For Ga2CuAuO4 (P-6m2), the question is at which pressure the lattice parameter a reaches 2.97 Å, within 0.01 Å. Calculations with r2SCAN in VASP answer it one run at a time. Only the following settings can be computed: 0, 3, 6 and 9 GPa.

At 0 GPa, the starting point, the result is 2.99 Å. It is known that pressure usually shortens the lattice parameters. Because the result obtained so far is too high, the next run uses 3 GPa, and it yields 2.97 Å. That result lies within the tolerance, and the search ends here, after two runs.